**SrNbO3 (cubic perovskite): strain normal to the plane against biaxial strain in the (001) plane**

At which biaxial strain in the (001) plane does the strain normal to the plane of SrNbO3 (cubic perovskite) come to −0.30 %? The answer is found by calculations with r2SCAN in VASP 6.6.1. A deviation of up to 0.06 % is accepted. The available settings are limited to -1, -0.5, +0.5 and +1 %.

Run one uses −1 %. It yields 0.64 %. The current value is too high. It is known that a crystal that is stretched in a plane usually gets thinner across it. The search therefore moves to −0.5 %, which gives 0.32 %. A straight line through the last two runs reaches the target at about +0.47 %. The nearest available setting is +0.5 %. The run at +0.5 % gives −0.31 %. This meets the tolerance. The workflow ends the search.

The table below lists all runs described above, in the order in which they were made.

| strain (%) | normal strain (%) |
|---|---|
| −1 | 0.64 |
| −0.5 | 0.32 |
| 0.5 | −0.31 |